A value of the strain along [010] under uniaxial stress is looked for at which the volume per atom of Al3Ga3As2N4 (Pmm2) lies within 0.008 Å³ of 14.250 Å³. The calculations are done in VASP with r2SCAN. It should be kept in mind that runs are possible at -1, 0, +1 and +2 % and at no other settings.

To begin with, a calculation is made at -1 %. It gives 14.092 Å³. A value that is too low has been obtained. As stretching a crystal usually gives it more volume, the next run is made at +1 %. This run yields 14.193 Å³. A straight line through the last two runs reaches the target at about +2.1 %. The nearest setting available is +2 %, where 14.252 Å³ is obtained. This is within the tolerance, so the search is complete.